# Tuning the mean nearest-neighbour distance of KCl (rock salt) by pressure

I want the pressure at which the mean nearest-neighbour distance of KCl (rock salt) reaches 3.031 Å, within 0.010 Å. I calculate it with PBEsol in VASP. Runs are possible at 0, 2, 4 and 8 GPa only.

I start at 0 GPa. It gives 3.124 Å. Current result: too high. Because pressure usually brings the atoms closer together, the next setting is 4 GPa. It gives 2.973 Å. Drawing a straight line through the last two results, I expect the target at about 2.5 GPa. At 2 GPa, the nearest setting, the result is 3.035 Å. That is within the tolerance, so I stop here.